The question here is at which biaxial strain in the (11-20) plane the density of GaN (wurtzite) reaches 6.00 g/cm³, within 0.02 g/cm³. We answer it with PBEsol calculations in VASP 6.6.1. Runs can only be done at the following settings: -1.5, 0, +1.5 and +3 %.

We start at 0 % and get 6.12 g/cm³. Running +1.5 % next gives 5.99 g/cm³. The choice of side comes from the fact that stretching a crystal usually lowers its density, and the value before it was too high. This falls inside the tolerance, so the search is finished.